Progress report: searching films that contain gallium for a given electron affinity

This search covers 17 films that contain gallium. The target is an electron affinity of 3.566 eV, with a tolerance of 0.060 eV, and I calculate the candidates singly with PBEsol in SIESTA. The crystal structures used here had already been relaxed with PBE before I ran these calculations.

Earlier calculations already provide the band gap of each candidate. I list these values here.

\begin{tabular}{lrrr}
\hline
candidate & crystal structure & film & band gap (eV) \\
\hline
Al2GaIn2Sb5(100) & Imm2 & 6.8 Å & 0.27 \\
AlGaAsN(11-20) & P3m1 & 3.6 Å & 2.24 \\
Al2Ga3SbN6(100) & – & 10 Å, Sb at the surface & 2.20 \\
GaP(110) & zinc blende & 7.8 Å & 1.22 \\
Ga3AlAs4(11-20) & P3m1 & 10.1 Å & 1.32 \\
GaAlP2(11-20) & P3m1 & 3.9 Å & 2.05 \\
GaAlN2(100) & – & 10 Å, Al at the surface & 2.36 \\
GaInSbAs(11-20) & R3m & 8.8 Å & 0.85 \\
GaInP2(11-20) & R3m & 6.1 Å & 0.58 \\
Al2GaIn2P5(010) & Cm & 8.0 Å & 1.35 \\
Ga5Sb3As2(11-20) & R3m & 4.3 Å & 1.21 \\
AlGa5P6(010) & Cm & 17.5 Å & 1.03 \\
Ga4InSb5(11-20) & R3m & 4.5 Å & 1.06 \\
AlGa2As3(11-20) & P3m1 & 8.1 Å & 1.13 \\
CsGaS2(001) & C2/c & 8.3 Å & 2.72 \\
Sc2GaN3(010) & Immm & 6.8 Å & 0.94 \\
GaAs(110) & zinc blende & 4.1 Å & 1.61 \\
\hline
\end{tabular}

Among films that contain gallium, earlier results show that a larger band gap mostly goes with a smaller electron affinity. I let this guide which candidate to try.

First I calculated GaP(110), and the electron affinity is 4.029 eV. Since the result is too high, I moved to GaAs(110), whose band gap is larger at 1.61 eV. The result is 3.588 eV. This is the crystal I was looking for, so the search ends after two runs.